Candidates: 13 crystals that contain lead. Target: a minimum direct gap of 2.94 eV, within 0.10 eV. Method AM05, code Quantum ESPRESSO, one candidate per run. Geometries were taken from a prior relaxation with r2SCAN.

The following table gives the known mean atomic mass of every candidate.

| candidate | mean atomic mass (u) |
|---|---|
| Pb5SeS4 (C2/m) | 124.32 |
| Pb3TeSe2 (C2/c) | 151.19 |
| ScTaPb2O6 (Amm2) | 73.63 |
| HgPbSeS (Pmm2) | 129.71 |
| HfAl2PbO6 (I-42m) | 53.56 |
| CdPb2S3 (Immm) | 103.83 |
| ZnPbSeS (Pmm2) | 95.90 |
| Ti2SnPb3O9 (Cm) | 65.34 |
| ZrAl2PbO6 (I-42m) | 44.84 |
| Ba2TiPbO6 (Amm2) | 62.57 |
| ZrHfPb2O6 (Fm-3m) | 78.01 |
| Al2SnPbO6 (I-42m) | 47.59 |
| PbSO3 (P2_1/m) | 57.45 |

In earlier results for crystals that contain lead, the minimum direct gap is mostly smaller when the mean atomic mass is higher. This is used to choose the next candidate.

1. Run 1 is Pb3TeSe2. Its minimum direct gap is 0.49 eV.
2. Too low. The next choice is ScTaPb2O6, whose mean atomic mass is lower at 73.63 u. It yields 2.88 eV.

This is the crystal sought, and the search ends.